Calculations with GLLB-SC in GPAW serve to find the biaxial strain in its plane that brings the band gap of BiSbTe3 (single layer) to 1.436 eV, to within 0.030 eV. The calculations rest on structures relaxed earlier with LDA. Calculations are available only at 0, +1.5, +3 and +6 %, so the answer must be chosen from these settings.

A first calculation at +3 % yields 1.098 eV.

The value is below the target. As a single point gives no direction, the next run is at 0 %, which yields 1.448 eV. With this result inside the tolerance, the search stops.